In this example we search among 10 crystals that contain tantalum. The goal is a formation energy of -0.40 eV/atom, within 0.10 eV/atom. We run HSE06 calculations in the unnamed code, one candidate after another. For each candidate, the mean nearest-neighbour distance has been calculated before. These values are collected below.

| candidate | structure | mean nearest-neighbour distance (Å) |
|---|---|---|
| LuTaO4 | Cmc2_1 | 1.99 |
| Ba2TaInO6 | Fm-3m | 2.19 |
| Ta7NbN8 | P-6m2 | 2.20 |
| BaNaTa2O6 | P4/mmm | 2.17 |
| Ta5Mo3 | P4/mmm | 2.75 |
| TaV2 | cubic Laves | 2.65 |
| HfTaWC3 | Imm2 | 2.21 |
| ScTaPb2O6 | I4/m | 2.13 |
| TaV3C4 | Pm-3m | 2.11 |
| Ta3WSi2 | Fmm2 | 2.57 |

The mean nearest-neighbour distance is a good guide here. For crystals that contain tantalum, earlier results show that a larger mean nearest-neighbour distance mostly means a higher formation energy. We choose candidates with this in mind.

We start with ScTaPb2O6. The calculation gives -2.41 eV/atom. This falls short of the target. Next we look for a larger mean nearest-neighbour distance. We take TaV2, whose mean nearest-neighbour distance is 2.65 Å. It yields -0.17 eV/atom. By a straight line through the last two points, the target lies near 2.60 Å in mean nearest-neighbour distance. Ta3WSi2 (2.57 Å) is nearest and gives -0.52 eV/atom. This search ends without finding the wanted crystal. The results so far narrow the mean nearest-neighbour distance down to a range. The search rule narrows it in the same way. That range runs from 2.57 Å to 2.65 Å. No untried candidate has a mean nearest-neighbour distance inside it. The closest we came was Ta3WSi2, at -0.52 eV/atom.